Finding the biaxial strain in the (001) plane that gives CaSn3Se2S2 (P4/mmm) the wanted volume per atom

At which biaxial strain in the (001) plane does the volume per atom of CaSn3Se2S2 (P4/mmm) reach 25.752 Å³, within 0.090 Å³? I ran PBEsol calculations in VASP 6.6.1 to find out. For this check, the available settings are -2, -1, 0, +1 and +2 %, so the answer has to come from one of those.

Starting at 0 % gives 24.863 Å³.

Stretching a crystal usually gives it more volume. Given that the value is too low, +1 % is the sensible next setting, and it gives 25.303 Å³.

A linear estimate gives about +2.0 %. The closest available setting is +2 %, with 25.745 Å³.

Good enough. The search ends here, after three runs in total.